The question addressed here is which of 11 crystals of space group C2/m that contain palladium has a maximum zone-centre phonon frequency without LO shift of 307.8 cm⁻¹, within 2.0 cm⁻¹. The maximum zone-centre phonon frequency without LO shift is calculated with EAM in LAMMPS for one candidate at a time. As a starting point, the table below collects the mean nearest-neighbour distance of each candidate, as obtained in earlier calculations.

```
candidate   mean nearest-neighbour distance (Å)
Fe4NiPd2Pt                               2.5951
Co2NiPdPt2                               2.5975
Co3Pd4                                   2.5847
Au4Pd                                    2.8417
CuAgPd2                                  2.7086
Fe2PdPt                                  2.6081
Ni8Pd3Pt                                 2.5563
CoPd5                                    2.6977
Fe3Co2Pd5                                2.6384
Co3Pd2                                   2.5770
Ni7Pd                                    2.4938
```

Earlier results for crystals of space group C2/m that contain palladium show that those with a larger mean nearest-neighbour distance mostly have a lower maximum zone-centre phonon frequency without LO shift, and this trend guides the choice of candidates. The first crystal calculated is Co2NiPdPt2, which gives 257.4 cm⁻¹. The result lies below the target, so the next candidate should have a smaller mean nearest-neighbour distance. This is Ni7Pd, whose mean nearest-neighbour distance is 2.4938 Å, and it yields 308.1 cm⁻¹. The search concludes with Ni7Pd, which reaches 308.1 cm⁻¹ and so meets the target of 307.8 cm⁻¹ after two runs.